In this exercise, we search 12 films with (11-20) faces for one with a density of states near the Fermi level of 0.845 states/eV per atom, to within 0.040 states/eV per atom. Each candidate is calculated separately with PBEsol in VASP. From earlier calculations we already know the mean nearest-neighbour distance of every candidate. Here they are:

| candidate | crystal structure | film | mean nearest-neighbour distance (Å) |
|---|---|---|---|
| TiMoN2(11-20) | P-6m2 | 7.1 Å | 2.0553 |
| Lu(11-20) | hcp | 8.6 Å | 3.2745 |
| AuPd(11-20) | WC type | 8.4 Å | 2.6887 |
| Ni2MoSi3(11-20) | R3m | 3.7 Å | 2.2627 |
| FeMo2(11-20) | CdI2 type | 10.9 Å | 2.5754 |
| Sr5Al3Ga5In2(11-20) | – | 11 Å, In at the surface | 2.8224 |
| BaSi2(11-20) | P6/mmm | 16.4 Å | 2.7132 |
| Zr5Hf3Al2(11-20) | – | 8 Å, Al at the surface | 2.9898 |
| AlCo2Si2(11-20) | P-3m1 | 7.8 Å | 2.2764 |
| TiN(11-20) | WC type | 10.1 Å | 2.0438 |
| LuMg(11-20) | WC type | 9.8 Å | 3.2100 |
| NaPrS2(11-20) | R-3m | 8.1 Å | 2.7127 |

Earlier results tell us something useful here: among films with (11-20) faces, the density of states near the Fermi level is mostly higher when the mean nearest-neighbour distance is larger. The choice of candidates follows this trend.

Our first run is for AuPd(11-20), which gives 0.933 states/eV per atom. Since we are above the target, we move to a smaller mean nearest-neighbour distance and try FeMo2(11-20), with a mean nearest-neighbour distance of 2.5754 Å. This gives 0.851 states/eV per atom. We are within the tolerance now, so the search stops here with this crystal after two runs.